To establish the strain along [010] under uniaxial stress at which the uniaxial stress of Ta2PtWSi4 (Pm) equaled −0.4 GPa to within 0.1 GPa, a series of PBE calculations was run in SIESTA 5.4.2. Only the settings -1.5, -0.75, +0.75 and +1.5 % were available for the calculations.

The search began at −1.5 %, which gave −0.9 GPa. The next step followed from the fact that more stretching needs more tensile stress. Given that the value so far was too low, +0.75 % was evaluated and produced 0.5 GPa. Drawing a straight line through the last two points gave an estimate of about −0.70 %. The nearest available setting was −0.75 %, which gave −0.4 GPa. This met the target of −0.4 GPa within the tolerance, completing the search after three runs.